The task is to find the biaxial strain in the (001) plane at which Al2Cu (antifluorite) has a mean nearest-neighbour distance of 2.4629 Å, to within 0.0010 Å. Each run uses r2SCAN in VASP. Runs can only be done at -3, -2, -1 and 0 %. Nothing in between is available.

A first run at 0 % gives a value of 2.4818 Å. So far the result is too high. It is known that stretching a crystal usually moves its atoms apart. This points to −2 % as the next setting, and it gives 2.4631 Å. That is close enough to the target of 2.4629 Å, so the search stops here after two runs.